## Finding the biaxial strain in the (100) plane at which TiCu (P4/nmm) reaches a target mean nearest-neighbour distance

Calculations with HSE06 in the unnamed code were used to determine the biaxial strain in the (100) plane at which TiCu (P4/nmm) attains a mean nearest-neighbour distance of 2.612 Å, within 0.002 Å. Within this study, runs can be made at -2.4, -1.2, 0, +1.2 and +2.4 % and at no other setting.

The first run, at 0 %, gives 2.594 Å. At this stage the result was too low. It is known that stretching a crystal usually moves its atoms apart, so +2.4 % was chosen next, giving 2.612 Å. No further settings were tried, as this value falls within the tolerance. The search thus required two runs.